Goal: find the biaxial strain in the (001) plane at which the effective hole mass of TaSbO5 (P2/m) reaches 1.582 mₑ, within 0.003 mₑ. Calculations with PBEsol in VASP answer this. Possible settings: -2.4, -1.2, 0, +1.2 and +2.4 % only.

The first run, at 0 %, gives 1.589 mₑ. That is too high, and one run does not show which way to go, so a second run is made at +1.2 %. It gives 1.620 mₑ. Reversing direction, the run at -1.2 % gives 1.574 mₑ. Search ends without a match. 1.582 mₑ lies between the results of the neighbours -1.2 % and 0 %, yet both miss the tolerance. 0 % comes closest at 1.589 mₑ, and linear interpolation puts the target near -0.6 %.

Full run list, in order:

| strain (%) | hole mass (mₑ) |
|---|---|
| 0 | 1.589 |
| 1.2 | 1.620 |
| -1.2 | 1.574 |